## Step by step: matching a target electron mean free path at 300 K among crystals of space group I4/mmm that contain copper

Our goal is a crystal with an electron mean free path at 300 K of 5.84 nm, within 1.00 nm, chosen from 10 crystals of space group I4/mmm that contain copper. The calculations use PBEsol in the unnamed plane-wave code, and we run them for one candidate at a time. Before we begin, it helps to look at the Drude plasma energy of each candidate. The values come from earlier calculations and are shown below.

```
candidate  Drude plasma energy (eV)
Cu2Ir                          6.54
Ta2CuRu                        5.72
Nb3Cu2                         5.09
V3Cu2                          4.07
HfCu2Si2                       3.45
CuAg3                          8.93
Ta3Cu2                         4.79
CuPd2                          6.17
NiCu2Ag                        5.86
NiCu2Pt                        5.90
```

Earlier results for crystals of space group I4/mmm that contain copper show that those with a higher Drude plasma energy mostly have a longer electron mean free path at 300 K as well. We can use this to guide our choice among the candidates. We begin the search with V3Cu2. The result is 3.67 nm. Too low, so next comes Ta3Cu2 with a higher Drude plasma energy of 4.79 eV, giving 5.75 nm. This lies close enough to 5.84 nm, so the search ends with this crystal after two runs.